**Tuning the minimum direct gap of H2C11OF4 (P-1) through the pressure**

The aim of this part of the work was to locate the pressure for which the minimum direct gap of H2C11OF4 (P-1) equals 1.65 eV within a tolerance of 0.02 eV. The calculations were carried out with rVV10 in Quantum ESPRESSO 7.5. Since runs are possible only at 0, 2, 4 and 6 GPa, the answer is restricted to these values.

We began at 0 GPa, where the calculation yields 1.90 eV. With the first run at the edge of the range giving too high a value, the search could continue in one direction only, and the run at 4 GPa then gave 1.66 eV. This value lies within the tolerance, so the search was complete after two runs.